**Finding a crystal with a given minimum direct gap among crystals that contain selenium**

Calculations with RPBE+D3, run in GPAW 26.7.0, are used here to find which of 10 crystals that contain selenium has a minimum direct gap of 1.73 eV, within a tolerance of 0.04 eV, testing one candidate at a time.

Earlier calculations already provide the volume per atom of each candidate, as listed below.

| candidate | volume per atom (Å³) |
|---|---|
| Ga4TeSe3 (P3m1) | 26.96 |
| Ga4TeSe2S (P3m1) | 26.09 |
| Ga2SeS (P-3m1) | 23.99 |
| ZnSe (wurtzite) | 22.89 |
| Zn2SeS (P-4m2) | 21.18 |
| SnSe2 (P6_3mc) | 27.06 |
| Cd2SeS (P-4m2) | 27.14 |
| GaTlTeSe (R3m) | 31.06 |
| ZnSe (zinc blende) | 22.81 |
| GaInTeSe (R3m) | 30.71 |

The choice of candidates is guided by what earlier results show for crystals that contain selenium: a larger volume per atom usually comes with a smaller minimum direct gap.

The calculation for GaTlTeSe, the first candidate, gives 0.22 eV. The last result lies below the target, which calls for a smaller volume per atom. The candidate ZnSe (zinc blende), at 22.81 Å³, yields 1.45 eV. This is too low, so the next candidate should have a smaller volume per atom: Zn2SeS, with 21.18 Å³. It gives 1.75 eV. That result lies within the tolerance, which makes this crystal the one being sought. The search ends after three runs.